Finding the share of W replaced by Mo that gives W2Se3S (single layer) a set effective hole mass

Which share of W replaced by Mo gives W2Se3S (single layer) an effective hole mass of 0.59 mₑ, within 0.01 mₑ? Each run is an r2SCAN calculation in VASP. Runs are limited to 0, 25, 50, 75 and 100 %.

Initial setting 25 % gives 0.46 mₑ. Below target. To find the direction, a second run at 50 %: 0.50 mₑ. Still short of the target. Going further, to 75 %, gives 0.55 mₑ. From a linear estimate, the target lies at about 95 %. Running the nearest setting, 100 %: 0.59 mₑ. That lies close enough to the target of 0.59 mₑ, and the search stops here after four runs.